Dependence of the band gap of PbTiO3 (I4/m) on biaxial strain in the (001) plane

We searched for the biaxial strain in the (001) plane at which the band gap of PbTiO3 (I4/m) equals 2.738 eV to within 0.010 eV. All runs used r2SCAN as implemented in GPAW. The accessible settings are restricted to 0, +1.2, +2.4 and +3.6 %.

The initial run at 0 % resulted in 2.602 eV. Starting at the limit of the range, the first run gave too low a value. The remaining settings all lie on one side of it. Of these, +1.2 % comes next. Its run gives 2.667 eV.

A linear estimate from the last two runs places the target near +2.5 %. We used the nearest available setting, +2.4 %, and obtained 2.735 eV. This meets the tolerance. In total, the search required three runs.

The following table summarizes every run in the sequence in which it was carried out.

| strain (%) | band gap (eV) |
|---|---|
| 0 | 2.602 |
| 1.2 | 2.667 |
| 2.4 | 2.735 |